At which thickness of a film with (11-20) faces does the ionisation energy of YScAlN3 (P3m1) reach 3.205 eV, within 0.002 eV? Calculations with PBEsol in VASP are used to answer this. Calculations are available at 4.8, 6.4, 8 and 9.5 Å and at no other settings.

The search opens with a run at 4.8 Å, which gives 3.478 eV.

Too high a value from the first run, made at the end of the available range, leaves only one direction open. The next run therefore uses 6.4 Å and gives 3.408 eV.

That step was in the right direction, though too short. Going on to 8 Å gives 3.211 eV.

Since the value moved towards the target without getting there, 9.5 Å, further in the same direction, is tried next and gives 3.206 eV.

The target of 3.205 eV is thereby met within the tolerance, after four runs in all.